Searching over the share of La replaced by Ce for a wanted volume per atom of LaIr3 (R-3m)

We look for the share of La replaced by Ce at which LaIr3 (R-3m) has a volume per atom of 17.89 Å³. A result within 0.03 Å³ of this counts as a match. All runs use PBEsol in GPAW 26.7.0. Only the following settings are open to us for calculations: 0, 33.3, 66.7 and 100 %. Any answer must come from one of these.

We begin at 66.7 %. This first run gives 17.67 Å³. We are too low so far. A single run does not show which way to go, so a second run at 100 % is needed. It gives 17.44 Å³. The last two runs define a straight line, and that line reaches the target near 35 %. The closest setting on offer is 33.3 %. It gives 17.88 Å³. We have reached 17.89 Å³ within the tolerance, and the search ends here.